Finding the pressure at which ZrGeO4 (I4_1/a) reaches a target entropy at 298 K

In this protocol the pressure is varied until the entropy at 298 K of ZrGeO4 (I4_1/a), calculated with PET-OMAD-S in UPET 0.3.1, matches 15.15 J/(K·mol of atoms) within 0.05 J/(K·mol of atoms). Only the settings 0, 5, 10 and 15 GPa are admissible in the runs, which means that the search proceeds over these values alone.

We begin at 0 GPa, where the calculation yields 16.20 J/(K·mol of atoms).

With the first run placed at the outermost setting and its result above the target, every remaining candidate lies on one side. The next step is 10 GPa, and it gives 15.44 J/(K·mol of atoms).

A linear estimate based on the two latest runs puts the target near 13.8 GPa. Running at 15 GPa, the nearest available setting, we obtain 15.16 J/(K·mol of atoms).

This lies within the tolerance around the target of 15.15 J/(K·mol of atoms), so the search ends here after three runs.